Using HSE06 in VASP 6.6.1, we work through 12 crystals with the cubic perovskite structure that contain oxygen, one at a time, in search of a density of 9.549 g/cm³ within 0.200 g/cm³. Each candidate comes with a known mean atomic mass, collected in the table below.

\begin{tabular}{lr}
\hline
candidate & mean atomic mass (u) \\
\hline
GeSiO3 & 30 \\
GeSnO3 & 48 \\
NaNbO3 & 33 \\
LaInO3 & 60 \\
LuGaO3 & 59 \\
PbGeO3 & 66 \\
BaSiO3 & 43 \\
LiTaO3 & 47 \\
LaYO3 & 55 \\
ZrGeO3 & 42 \\
SrSiO3 & 33 \\
SiPbO3 & 57 \\
\hline
\end{tabular}

The choice follows a trend from earlier results for crystals with the cubic perovskite structure that contain oxygen: where the mean atomic mass is higher, the density is mostly higher as well. The first candidate is SrSiO3, and its density comes out as 5.578 g/cm³. This is too low, so we turn to a crystal with a higher mean atomic mass: LuGaO3, with 59 u, which gives 9.011 g/cm³. The value falls short of the target, so we move to LaInO3, whose mean atomic mass of 60 u is higher. It gives 7.111 g/cm³. With LaInO3, the search moves away from the target instead of toward it, so the mean atomic mass is not the only factor. We continue with PbGeO3, whose mean atomic mass is higher at 66 u, because the last result is too low. This yields 9.661 g/cm³. The value lies within the tolerance, so this is the crystal in question and no further candidates need checking.